Among 12 films that contain cobalt, I looked for an ionisation energy of 6.8 eV to within 0.1 eV, calculating one candidate at a time with PBEsol in Quantum ESPRESSO 7.5.

For each candidate, the mean nearest-neighbour distance is known from earlier calculations. Here are the values.

| candidate | crystal structure | film | mean nearest-neighbour distance (Å) |
|---|---|---|---|
| Co2GeSeS2(001) | P2_1 | 11.1 Å | 2.212 |
| Li2FeCoO4(010) | C2/m | 5.6 Å | 1.901 |
| ZnCoSO(11-20) | P3m1 | 3.4 Å | 1.938 |
| CoF2(100) | rutile | 4.6 Å | 1.948 |
| NbCoO4(100) | C2/m | 11.5 Å | 1.868 |
| MgCoF4(010) | Cmmm | 6.6 Å | 1.948 |
| CoPtSeO(11-20) | R3m | 6.1 Å | 1.971 |
| LiCoSeO(11-20) | R3m | 9.4 Å | 1.982 |
| NbCoPb(110) | half-Heusler | 10.6 Å | 2.493 |
| Sr4CoCuN4(100) | C2/m | 18.6 Å | 2.078 |
| Na3In2CoO6(010) | C2/m | 14.1 Å | 2.078 |
| NaCoF4(010) | Cmmm | 3.6 Å | 1.965 |

For films that contain cobalt, earlier results show a clear tendency: a larger mean nearest-neighbour distance mostly comes with a lower ionisation energy. I let this guide the choice.

First up is Li2FeCoO4(010), with an ionisation energy of 4.7 eV. The result is below the target, so I picked NbCoO4(100), whose mean nearest-neighbour distance is smaller at 1.868 Å. It gives 6.8 eV. This is the crystal I was looking for, and the search ends after two runs.